Setting the biaxial strain in the (0001) plane so that ZnBeTeSe (P3m1) has the required density

The density of ZnBeTeSe (P3m1) is to be brought to 5.17 g/cm³, within 0.01 g/cm³, by choosing the biaxial strain in the (0001) plane. Each run is a PBE calculation in Quantum ESPRESSO. Only -1.5, -0.75, 0, +0.75 and +1.5 % may be used as settings for the runs.

Run 1 at 0 %: 5.04 g/cm³.

The value so far is too low. Since stretching a crystal usually lowers its density, the next setting to try is -1.5 %, which gives 5.16 g/cm³.

This is within the tolerance of the target, so the search ends here.